Runs with PBEsol in the unnamed code were carried out on Si3Ge2SnN8 (Pm) to find the pressure that gives a volume per atom of 10.813 Å³, within 0.060 Å³. Runs are possible at 0, 5, 10 and 15 GPa and at no other settings.

A first run was made at 0 GPa, giving 11.967 Å³. It is known that pressure lowers the volume per atom. As the current value is too high, 5 GPa is chosen for the next run, and a value of 11.582 Å³ is obtained.

Drawing a straight line through the last two results gives about 15.0 GPa for the target. At 15 GPa, the nearest setting available, 10.853 Å³ was found. As the target is reached within the tolerance, the search is stopped. Three runs were made in all.